Finding the share of Hg replaced by Cd that gives HgTe (zinc blende) the wanted mean nearest-neighbour distance

What we want is the share of Hg replaced by Cd at which HgTe (zinc blende) has a mean nearest-neighbour distance of 2.8682 Å, give or take 0.0008 Å. To find it, we run PBE calculations in VASP. Here the choice is fixed in advance: a run is possible at 0, 25, 50, 75 and 100 % and at no other setting.

We start at 25 % and get 2.8753 Å.
That's too high, and from one run we can't tell which way to move, so the next run is at 0 %. It gives 2.8823 Å.
From a linear estimate based on the last two runs, the target should be near 50 %, so the next run is at 50 %, the nearest available, giving 2.8722 Å.
Drawing a straight line through these two points, the target falls at roughly 70 %. We go to 75 %, the closest setting we can use, and get 2.8684 Å.
Close enough to 2.8682 Å, and the search ends after four runs.